### Matching a required band gap within crystals that contain indium

The task is to find, among 12 crystals that contain indium, one whose band gap is 0.613 eV within 0.040 eV. The band gap comes from LDA (VWN) calculations in FLEUR, run for one candidate at a time. Before these calculations, the structures had been relaxed with r2SCAN. For each candidate the mean atomic mass is already available, as listed here.

| candidate | mean atomic mass (u) |
|---|---|
| InNiSn (half-Heusler) | 97 |
| InAlN2 (P3m1) | 42 |
| RbIn6Ag4 (P-6m2) | 110 |
| GaInCu2S4 (I-42m) | 55 |
| Al2InAs3 (P3m1) | 66 |
| InAgO2 (R-3m) | 64 |
| InAgAu (R3m) | 140 |
| In3As2P (Imm2) | 88 |
| Y6ScInN8 (R-3m) | 50 |
| ScIn3N4 (P-43m) | 56 |
| Al5InN6 (P3m1) | 28 |
| Sc2InN3 (P-3m1) | 41 |

In earlier results for crystals that contain indium, the mean atomic mass and the band gap mostly move in opposite directions. A higher mean atomic mass therefore points to a smaller band gap, and that guides the choice.

I started with Al5InN6 and got a band gap of 1.505 eV.

The result is above the target, so I moved to a crystal with a higher mean atomic mass, namely InNiSn at 97 u. It gives 0.000 eV.

The straight line through the two most recent results crosses the target at a mean atomic mass of about 69 u. Al2InAs3, at 66 u, is the closest candidate left and gives 0.638 eV.

With this result inside the tolerance, the search is complete after three runs.